Here we search for the strain along [0001] under uniaxial stress that gives SiGe (R-3m) a band gap of 0.369 eV, to within 0.007 eV. The calculations are done with revPBE, using Quantum ESPRESSO. These calculations did not relax the structures themselves. The structures had already been relaxed with LDA. It helps to know from the start that runs are possible only at 0, +0.5, +1 and +1.5 % and at no setting in between.

The search starts at 0 %, where the result is 0.460 eV. A value that is too high at an extreme setting narrows the search a good deal: only the settings on one side are left. Following this, we move on to +1 %. The calculation gives 0.370 eV. We have reached 0.369 eV within the tolerance, and the search ends here.